# The pressure at which GaAlP2 (P3m1) reaches a given mean nearest-neighbour distance

This part of the data set asks at which pressure the mean nearest-neighbour distance of GaAlP2 (P3m1) reaches 2.388 Å, within 0.001 Å. The answer comes from calculations with GFN1-xTB in tblite. Within this data set, results can only be looked up at 0, 0.5, 1, 1.5 and 2 GPa.

Starting at 0.5 GPa, the calculation gives 2.405 Å. We know that pressure usually brings the atoms closer together. With the value so far too high, the next run is placed at 1.5 GPa. It gives 2.394 Å. The last two runs define a straight line that meets the target at about 2.05 GPa. The nearest setting available is 2 GPa, where the calculation gives 2.388 Å. That lies close enough to the target of 2.388 Å, so no further runs are needed.

For reference, every run mentioned so far is collected in the following table in the order it was carried out.

```
pressure (GPa)  mean nearest-neighbour distance (Å)
0.5                                           2.405
1.5                                           2.394
2                                             2.388
```